# Finding the pressure that gives MgSc2GeO6 (P2_1/c) a chosen density

In this part I wanted to find out at which pressure the density of MgSc2GeO6 (P2_1/c) reaches 4.816 g/cm³, within 0.020 g/cm³. To answer this I ran calculations with MACE-MPA-0 in MACE 0.3.16. Runs were possible only at 0, 5, 10 and 15 GPa, so I had to choose from these values.

For a starting point I chose 0 GPa. This gave 4.543 g/cm³. The value so far was too low. Since pressure raises the density, I moved to 10 GPa, which gave 4.806 g/cm³. The result is within the tolerance, which ended the search after two runs.